The question is at which share of Ge replaced by P the density of states near the Fermi level of Ge3Sn (R3m) reaches 0.191 states/eV per atom, to within 0.003 states/eV per atom. Calculations with VASP at the PBEsol level are used to answer it. Calculations are, however, available only at 0, 4.76, 8.33 and 16.67 %, so the answer must be drawn from these settings alone.

Starting at 8.33 %, one obtains 0.184 states/eV per atom. As the value is below the target and the direction is not yet known, a second point is taken at 4.76 %, giving 0.180 states/eV per atom.

Drawing a straight line through the two most recent results, one expects the target at roughly 14.6 %. At 16.67 %, the nearest available setting, the value is 0.192 states/eV per atom. The target of 0.191 states/eV per atom is thereby met to within the tolerance, and the search stops here.